The biaxial strain in the (0001) plane that gives AlInP2 (P3m1) a chosen volume per atom

At which biaxial strain in the (0001) plane does the volume per atom of AlInP2 (P3m1) come to 23.456 Å³, within 0.080 Å³? Calculations with PBE in GPAW 26.7.0 answer this. Runs are possible at -4.5, -3, -1.5 and 0 % only.

Starting at -4.5 %, the calculation gives 21.935 Å³. The current value is too low. It is known that stretching a crystal usually gives it more volume. This points the search to -3 %, and the run there gives 22.446 Å³. A linear estimate from the last two runs puts the target near 0.0 %. The run at 0 %, the closest setting available, gives 23.492 Å³. The value falls within the tolerance of the target, which ends the search.

The table below lists every run described above, in the order of execution.

| strain (%) | volume per atom (Å³) |
|---|---|
| -4.5 | 21.935 |
| -3 | 22.446 |
| 0 | 23.492 |